Candidates are taken from 10 crystals that contain titanium and calculated one by one with ABINIT 10.8.3 at the AM05 level, until one has a band gap within 0.20 eV of 4.14 eV. Crystal structures were relaxed with PBE before these calculations. The following table lists the known mean atomic mass of each candidate.

| candidate | structure | mean atomic mass (u) |
|---|---|---|
| TiSiO4 | F-43m | 23.32 |
| TiTaSi4 | F222 | 56.86 |
| TiO2 | P3_121 | 26.62 |
| TiSiO4 | C2 | 23.32 |
| Ba2SrTi3O9 | Pm | 43.32 |
| TiO2 | I4_1/amd | 26.62 |
| ZrTiPb2O6 | P4/mmm | 64.95 |
| TiAl2Ag | Heusler | 52.43 |
| TiO2 | P6_222 | 26.62 |
| BaSrTi2O6 | Fm-3m | 41.67 |

The choice of the next candidate follows a trend seen in earlier results for crystals that contain titanium: a higher mean atomic mass mostly comes with a smaller band gap.

Candidate 1: TiO2 (P6_222), result 3.34 eV. The result falls short of the target. The next choice, TiSiO4 (F-43m), has a lower mean atomic mass of 23.32 u and gives 4.03 eV. This crystal fits the search, which ends after two runs.